**Searching films that contain iron for a wanted net spin moment per atom**

We looked for a crystal among 11 films that contain iron whose net spin moment per atom is 1.41 μB, with a tolerance of 0.06 μB. Each candidate was calculated in turn with LDA (VWN) in FLEUR. We did not relax the structures in this step. They had already been relaxed with PBEsol.

Here are the densities of states near the Fermi level of all the candidates, as found in earlier calculations.

```
candidate     crystal structure                    film  DOS within 0.2 eV of the Fermi level (states/eV per atom)
AlFe(110)             CsCl type                  10.1 Å                                                      1.034
FeNi2Pt(110)               Pmmm                   8.4 Å                                                      1.154
Fe7Co2(111)                   –  7 Å, Co at the surface                                                      1.265
Fe3Pt(111)           Cu3Au type                   4.2 Å                                                      1.357
FeB(001)                   Pnma                   9.9 Å                                                      0.758
FeNi(001)                     –  9 Å, Fe at the surface                                                      0.800
MnFeNi2(001)                  –  9 Å, Mn at the surface                                                      1.166
FeRu2Pb(110)            Heusler                  11.0 Å                                                      1.117
Fe2MoB4(001)               Immm                  18.8 Å                                                      0.585
FeCu(110)                P4/mmm                   3.5 Å                                                      1.077
FeCo3(111)           Cu3Au type                   4.0 Å                                                      1.387
```

Previous results for films that contain iron suggest that the density of states near the Fermi level and the net spin moment per atom tend to rise together: a higher density of states near the Fermi level mostly means a larger net spin moment per atom. We let this guide our choice. For Fe2MoB4(001), our first candidate, we get a net spin moment per atom of 0.25 μB. That falls short of the target. Moving to a higher density of states near the Fermi level, we tried FeCu(110) at 1.077 states/eV per atom, which gives 1.42 μB. This matches 1.41 μB within the tolerance, so the search is over.